Find, with WC in GPAW 26.7.0, the biaxial strain in the (0001) plane that gives ScGa2InO6 (R3) a band gap of 2.883 eV within 0.020 eV. Before these calculations, the structures were relaxed using r2SCAN. Runs are possible only at -1.5, -0.75, 0, +0.75 and +1.5 %.

The first run, at 0 %, gives 2.750 eV. The value falls short of the target. A second run at −0.75 %, to find the direction, gives 2.824 eV.

Drawing a straight line through the last two results gives roughly −1.35 %. The closest setting, −1.5 %, yields 2.871 eV. This lies within the tolerance. Done after three runs.